The task is to pick from 10 crystals of three elements one whose formation energy is −0.5278 eV/atom, to within 0.1000 eV/atom. I run MACE-MPA-0 calculations in MACE for one candidate after another.

Earlier calculations give the mean nearest-neighbour distance of each candidate, as listed below.

| candidate | structure | mean nearest-neighbour distance (Å) |
|---|---|---|
| Be3B2O6 | P4_2/mnm | 1.5476 |
| Al2PtRh | P4/mmm | 2.6262 |
| Zr4HfO10 | I4/m | 2.2152 |
| FeSeS | Pmn2_1 | 2.2692 |
| CuAuSn2 | P-31m | 2.7280 |
| LaCuPb | P6_3/mmc | 2.9479 |
| LiCdO2 | R-3m | 2.2444 |
| FeNi2Pt | P2/m | 2.5109 |
| MnFe4Ni11 | Cm | 2.4951 |
| TaCuS2 | P6_3mc | 2.3130 |

Earlier results for crystals of three elements show that those with a larger mean nearest-neighbour distance mostly have a higher formation energy. I use this to choose the next candidate. The first candidate is LiCdO2. Its formation energy is −1.1806 eV/atom. The value is too low, so the next candidate is MnFe4Ni11, with a larger mean nearest-neighbour distance of 2.4951 Å. It yields −0.0571 eV/atom. I draw a straight line through the last two results. It meets the target at a mean nearest-neighbour distance near 2.3901 Å, so I take TaCuS2, with 2.3130 Å, and get −0.7782 eV/atom. After three runs, the results and the rule that guided the search place the wanted crystal at a mean nearest-neighbour distance between 2.3130 Å and 2.4951 Å. None of the candidates I have not yet tried has a mean nearest-neighbour distance in that range, so the search ends without a match. The closest result I obtained was that of TaCuS2, at −0.7782 eV/atom.